Among 12 crystals of three elements, one with a density of 6.125 g/cm³, within 0.300 g/cm³, is sought. Candidates are calculated one at a time with PBEsol in VASP.

The table gives the mean atomic mass, already known, for every candidate.

| candidate | structure | mean atomic mass (u) |
|---|---|---|
| CaZnO2 | P-6m2 | 34.4 |
| Hf2BO | R-3m | 95.9 |
| WSnO5 | Cc | 54.6 |
| Ga4AsN3 | P3m1 | 49.5 |
| Ba3Ca3Hg4 | Amm2 | 133.5 |
| Ga5InSb6 | Cm | 99.5 |
| Li3BrCl2 | I4/mmm | 28.6 |
| ZrSi3O8 | Immm | 25.3 |
| CaZrIr4 | Pmma | 150.0 |
| SrCaO2 | Pnma | 39.9 |
| ZrHfAs4 | Pmn2_1 | 94.9 |
| V2SO2 | I4_1md | 33.2 |

Earlier results for crystals of three elements link mean atomic mass and density: where the mean atomic mass is higher, the density is mostly higher. This rule guides the search.

The first calculation, for V2SO2, gives 3.912 g/cm³. That lies below the target. Choosing a higher mean atomic mass leads to Ga4AsN3, at 49.5 u, which gives 5.980 g/cm³. It is therefore the crystal that was sought, and no further candidates need checking.